### The hunt through crystals that contain scandium for a given density

Among 9 crystals that contain scandium, we look for one whose density is 7.4 g/cm³, give or take 0.1 g/cm³, using PET-OMat-S in UPET 0.3.1 to calculate one candidate after another.

The mean atomic mass of every candidate is already known and listed below.

| candidate | structure | mean atomic mass (u) |
|---|---|---|
| ScGaO3 | P6_3/mmc | 32.54 |
| ScFe6Ge6 | P6/mmm | 62.75 |
| Sc2FeCoRh2 | C2/m | 68.42 |
| Li2ScVRh4 | R-3m | 65.18 |
| ScMn2S3 | Immm | 41.84 |
| ScAuSn | half-Heusler | 120.21 |
| ScAl4InN6 | Cm | 29.31 |
| ScTiSb2O6 | Pmm2 | 43.23 |
| ScInNi2 | Heusler | 69.29 |

Earlier results for crystals that contain scandium show that those with a higher mean atomic mass mostly have a higher density. This guides the choice of the next candidate.

The search starts with ScAuSn, whose density turns out to be 8.7 g/cm³.

The result is too high. Aiming lower, we pick a candidate with a lower mean atomic mass, namely ScInNi2 with 69.29 u, and obtain 7.5 g/cm³.

This crystal meets the target, and the search stops here.